Which of 11 sheets that contain gallium has an ionisation energy of 5.47 eV, within 0.05 eV? To answer this, we run PBE calculations in GPAW, one candidate at a time. Earlier calculations give the band gap of each candidate, as listed below.

\begin{tabular}{lr}
\hline
candidate & band gap (eV) \\
\hline
AlGa2Se2S & 2.185 \\
Al2GaSe2S & 2.113 \\
Ga3P2N & 0.824 \\
GaAuBr4 & 0.691 \\
Al4Ga2Se3S3 & 2.094 \\
GaCl3 & 3.830 \\
GaAgBr4 & 1.414 \\
Ga2In2TeS3 & 1.131 \\
Ga3In3Te2Se4 & 1.371 \\
GaGeBiSe4 & 0.571 \\
ZnGa2Se4 & 0.343 \\
\hline
\end{tabular}

The choice follows a trend from earlier results. In sheets that contain gallium, the ionisation energy is mostly higher when the band gap is larger.

We begin the search with Al2GaSe2S. Its ionisation energy comes out as 5.92 eV. With the result above the target, we turn to a smaller band gap. The candidate GaAgBr4 has a band gap of 1.414 eV and gives 6.17 eV. The result for GaAgBr4 moves away from the target, against the rule of thumb, so the band gap is not all that counts. We continue the search. Because the result is too high, we move to a smaller band gap and choose GaGeBiSe4 (0.571 eV). Its result is 5.33 eV. The last two results suggest, by a straight line, a band gap of about 0.711 eV for the target. Among the candidates left, GaAuBr4 (0.691 eV) is nearest, and its result is 5.49 eV. This matches 5.47 eV within the tolerance, so the search ends here after four runs.